**Screening films with (100) faces for a target ionisation energy**

Among 13 films with (100) faces, we look for an ionisation energy of 6.06 eV, to within 0.10 eV, running HSEsol in VASP for one candidate after another. Geometries come from an earlier relaxation with PBE.

Listed below is the band gap for each candidate, taken from earlier calculations.

| candidate | crystal structure | film | band gap (eV) |
|---|---|---|---|
| InTe(100) | I4/mcm | 8.6 Å | 1.0 |
| Ga4InAs5(100) | Imm2 | 6.2 Å | 0.9 |
| SiGeO4(100) | Cmmm | 15.3 Å | 4.3 |
| HfO2(100) | P4_2/nmc | 9.0 Å | 4.5 |
| In2SbAs(100) | Pmn2_1 | 4.5 Å | 1.8 |
| AlB2N3(100) | Imm2 | 4.1 Å | 2.4 |
| Si2Ge3Sn(100) | I-4m2 | 8.2 Å, H-capped | 1.5 |
| Cd2HgTe2Se(100) | I-4m2 | 9.2 Å | 1.5 |
| TiBrCl(100) | P4/nmm | 11.5 Å | 2.8 |
| HfTiO4(100) | Pmn2_1 | 7.8 Å | 5.5 |
| In2TeS(100) | Pmn2_1 | 4.3 Å | 1.7 |
| Al2O3(100) | C2/m | 11.6 Å | 6.0 |
| Na2ZnHgSb2(100) | – | 9 Å, Hg at the surface | 0.2 |

Guiding the choice is a trend from earlier results for films with (100) faces: those with a larger band gap mostly have a higher ionisation energy.

A first calculation, for InTe(100), returns 5.51 eV. With the value too low, In2TeS(100) is tried next for its larger band gap of 1.7 eV. Result: 6.03 eV. Target reached: In2TeS(100) gives 6.03 eV, close enough to 6.06 eV, after two runs in all.